### Looking through films that contain indium for the required ionisation energy

The task is to find, among 14 films that contain indium, a crystal whose ionisation energy is 3.991 eV to within 0.090 eV. Each candidate is calculated separately using SIESTA with PBE.

Before choosing, I collected the band gap of each candidate from earlier calculations, as shown in the following table.

```
candidate	crystal structure	film	band gap (eV)
InN(110)	zinc blende	10.6 Å	0.476
GaInAsN(11-20)	P3m1	5.7 Å	0.462
LaInCu2O4(11-20)	–	8 Å, In at the surface	1.266
In5Sb2As3(110)	–	11 Å, Sb at the surface	0.266
YInP2(11-20)	R-3m	8.0 Å	0.322
Al2In3P5(11-20)	R3m	4.1 Å	2.071
Cs6InAs3(010)	P2_1/m	6.5 Å	0.613
In3AsPN(11-20)	P3m1	6.1 Å	0.412
InAlN2(010)	Pmc2_1	5.8 Å	1.210
GaIn3As4(11-20)	R3m	8.6 Å	0.961
In3SbP2(100)	I-4m2	6.6 Å	0.249
Al2InN3(11-20)	P3m1	6.5 Å	1.278
Sc5InN6(100)	C2/m	14.4 Å	0.199
In2CS(11-20)	R3m	7.7 Å	0.610
```

Earlier results for films that contain indium show that those with a larger band gap mostly have a higher ionisation energy, and I used this to guide my choice.

Starting with GaIn3As4(11-20), I get 4.891 eV for the ionisation energy. Above target, so the next candidate is InN(110), with a smaller band gap of 0.476 eV. It gives 5.169 eV. The result for InN(110) moved away from the target, against the rule of thumb, so the band gap is not all that counts. I continue the search. Since the result is too high, I moved to Sc5InN6(100), whose band gap is smaller at 0.199 eV. The result is 3.098 eV. A straight line through the last two results puts the target at a band gap of about 0.318 eV. Of the remaining candidates, YInP2(11-20) comes nearest (0.322 eV), and it gives 4.053 eV. This meets the target: YInP2(11-20) gives 4.053 eV, after four runs in total.